The aim is to find, among 10 crystals of three elements, a crystal with a band gap of 3.203 eV, accepted within 0.100 eV. Each candidate is calculated separately with r2SCANh, using the unnamed plane-wave code. Before these calculations, the structures had been relaxed with a different method, PBEsol.

Each candidate's mean atomic mass is already known. The table below lists these values.

```
candidate,structure,mean atomic mass (u)
AgInTe2,P-4m2,119.47
Zn3SnO4,Cm,47.36
DyTaO4,P2/c,67.91
MgCd3O4,P3m1,53.19
MgCdTe2,I-42d,97.98
MgHg3O4,P3m1,86.26
YScO3,R-3c,36.37
ZnCr2O4,spinel,33.34
InCuO2,R-3m,52.59
GaInO3,C2/m,46.51
```

In earlier results for crystals of three elements, the band gap mostly falls as the mean atomic mass rises, so that a higher mean atomic mass goes with a smaller band gap. The candidates are chosen accordingly. Starting with Zn3SnO4, the calculated band gap is 1.593 eV. Since the value is too low, a candidate with a lower mean atomic mass is chosen next. This is ZnCr2O4, whose mean atomic mass is 33.34 u, and its result is 3.584 eV. By a straight line through the two latest results, the target lies near a mean atomic mass of 36.02 u. So next is YScO3, at 36.37 u: 5.330 eV. The result for YScO3 moved away from the target, against the rule of thumb, so the mean atomic mass is not all that decides the outcome. The search continues. To bring the value down, the next candidate should have a higher mean atomic mass. The choice is GaInO3, at 46.51 u, which gives 3.210 eV. That meets the target of 3.203 eV within the tolerance, and the search stops after four runs.